### A screen of indium-doped crystals by change in volume per atom

Which of 10 indium-doped crystals has a change in volume per atom of 2.35 %, within 0.20 %? The change in volume per atom is calculated with PBEsol in VASP 6.6.1, one candidate at a time. Values of the distance to the site's neighbours for all candidates, known from earlier calculations, are given here.

| candidate | crystal structure | defect | mean distance to neighbours (Å) |
|---|---|---|---|
| CaSeO4 | I4_1/a | In-doped, cell of 24 atoms | 2.364 |
| SiGeSnN4 | Pm | In-doped, cell of 28 atoms | 2.103 |
| Cu | hcp | In-doped, +1.5% biaxial strain in the (0001) plane, cell of 36 atoms | 2.619 |
| Sc3AlN4 | I4/mmm | In-doped, cell of 32 atoms | 2.307 |
| MgZn2O3 | P3m1 | In-doped, cell of 36 atoms | 2.109 |
| PtRhO4 | Cmmm | In-doped, cell of 24 atoms | 2.078 |
| Al3Ga3As4P2 | P3m1 | In-doped, cell of 36 atoms | 2.566 |
| ZrBeSi | P6_3/mmc | In-doped, cell of 24 atoms | 2.275 |
| Si2GeO6 | C2 | In-doped, cell of 36 atoms | 2.011 |
| LiCdC12 | P6/mmm | In-doped, cell of 56 atoms | 3.514 |

For indium-doped crystals, previous results suggest a simple guide: where the distance to the site's neighbours is larger, the change in volume per atom is mostly smaller. The candidates are picked with this in mind.

For In-doped Cu, the first candidate, the calculated change in volume per atom is 0.89 %. The value is too low. A smaller distance to the site's neighbours should help, so In-doped CaSeO4 (2.364 Å) is next. Its result is -0.98 %. This is a step in the wrong direction. For In-doped CaSeO4 the distance to the site's neighbours did not predict the result well, which shows that other factors matter too. The search goes on. Since the result lies below the target, we turn to a crystal with a smaller distance to the site's neighbours. This is In-doped Si2GeO6, at 2.011 Å, and it gives 3.56 %. Joining the last two results by a straight line, the target falls at a distance to the site's neighbours of roughly 2.105 Å. Among those left, In-doped SiGeSnN4 with 2.103 Å is nearest, and its result is 6.47 %. The rule of thumb fails for In-doped SiGeSnN4, whose result lies further from the target. Something besides the distance to the site's neighbours plays a part, and the search continues. Since the result lies above the target, we turn to a crystal with a larger distance to the site's neighbours. This is In-doped Sc3AlN4, at 2.307 Å, and it gives 2.21 %. With this result the search is complete, and this is the crystal that was looked for.